## Target maximum zone-centre phonon frequency without LO shift for Si2Ge (P-3m1) and the biaxial strain in the (0001) plane that gets there

The question is at what biaxial strain in the (0001) plane the maximum zone-centre phonon frequency without LO shift of Si2Ge (P-3m1) reaches 518.6 cm⁻¹, to within 1.0 cm⁻¹. It is answered by calculations with Tersoff in LAMMPS 22 Jul 2025. We can run at -2, -1, 0, +1 and +2 % and at no other settings.

First run at -2 %: 535.1 cm⁻¹.

As the opening run used the end-most setting and the result was too high, the search can only go one way from here. 0 % gave 518.8 cm⁻¹. This meets the target of 518.6 cm⁻¹ to within the tolerance, and the search ends.